Setting the volume per atom of Rb2TeBr3Cl3 (R3m) by varying the strain along [11-20] under uniaxial stress

To find out at which strain along [11-20] under uniaxial stress the volume per atom of Rb2TeBr3Cl3 (R3m) equals 32.747 Å³ to within 0.030 Å³, a series of PBEsol calculations was run in CP2K 2026.2. Only the settings 0, +1.5, +3 and +4.5 % were available for the runs.

At 0 %, the first calculation gives 32.528 Å³. It is known that stretching a crystal usually gives it more volume. As the current value was too low, this pointed towards +1.5 %, and that run returned 32.745 Å³. This is close enough to the target of 32.747 Å³, so the search ended after two runs.